To find the pressure at which NbSi4Ge2C3 (P3m1) has a lattice parameter c of 17.2424 Å (within 0.0300 Å), I did a series of PBEsol runs with GPAW. The calculations can only be run at 0, 3, 6, 9 and 12 GPa.

To begin with I did a run at 6 GPa and got 16.9796 Å.

So far the value had come out too low. As pressure usually shortens the lattice parameters, the sensible next step was 3 GPa, and that run gave 17.1087 Å.

Drawing a straight line through the last two results gives about -0.1 GPa for the target. The closest setting I could use was 0 GPa, and there the result was 17.2547 Å.

That falls within the tolerance, so no further runs were needed.